## Screening crystals that contain magnesium for a target bulk modulus

The search covers 9 crystals that contain magnesium, and ends when a candidate with a bulk modulus of 64.4 GPa, within 3.0 GPa, is found. Each HSE06 calculation is done in the unnamed plane-wave code. The volume per atom of each candidate, known from earlier calculations, is listed below.

```
candidate	structure	volume per atom (Å³)
MgZn7Si4	P-43m	17.634
MgO	wurtzite	11.792
MgTiN2	P3m1	10.779
Y3Mg2Zn	P-3m1	26.115
Mg6Te5Se	C2/m	25.116
MgZnS2	P3m1	21.338
MgZn3C4N8	R-3m	10.799
Y3Mg2Al	P-3m1	25.936
Mg2Cd2TeS3	Cm	26.337
```

For crystals that contain magnesium, previous results suggest that the bulk modulus is mostly lower when the volume per atom is larger, and the candidates are chosen with this in mind.

The search starts with MgZn7Si4, which gives 73.0 GPa. Too high, so MgZnS2 is chosen next for its larger volume per atom of 21.338 Å³. Its result is 66.1 GPa. The search is complete after two runs, as this is the crystal sought.